We want the pressure at which CaTi2PbSO5 (Amm2) has a minimum direct gap of 2.047 eV, give or take 0.020 eV. To find it we run r2SCAN+rVV10 calculations with the unnamed plane-wave code. We're limited here, because the only settings available for a run are 0, 2.5, 5 and 10 GPa.

First we try 10 GPa. That gives 1.765 eV. An extreme setting was tried first, and its value is too low. The search therefore moves to the remaining side, starting with 5 GPa, which yields 1.977 eV. The linear estimate from the last two runs is about 3.3 GPa. We take 2.5 GPa, as close as we can get, which gives 2.060 eV. That is close enough, and with three runs made the search is finished.

Below, the runs we just went through are gathered into a single table, kept in the order they were done.

| pressure (GPa) | minimum direct gap (eV) |
|---|---|
| 10 | 1.765 |
| 5 | 1.977 |
| 2.5 | 2.060 |